# Search over strain along [100] under uniaxial stress for the volume per atom of Ga2AsP (Cmm2)

At which strain along [100] under uniaxial stress does Ga2AsP (Cmm2) have a volume per atom of 20.955 Å³? Tolerance 0.020 Å³. Runs use PBEsol in VASP. Settings are limited to -3, -2, -1 and 0 %. Other values cannot be run.

First run at 0 %: 21.317 Å³. So far the value is too high. We know that stretching a crystal usually gives it more volume. That points to −1 %, which gives 21.201 Å³. By a straight line through the last two points, the target lies at about −3.1 %. The run at −3 %, the closest setting available, gives 20.962 Å³. The result is within the tolerance. The search is finished after three runs.

The runs above, listed in order:

<table>
<tr><th>strain (%)</th><th>volume per atom (Å³)</th></tr>
<tr><td>0</td><td>21.317</td></tr>
<tr><td>−1</td><td>21.201</td></tr>
<tr><td>−3</td><td>20.962</td></tr>
</table>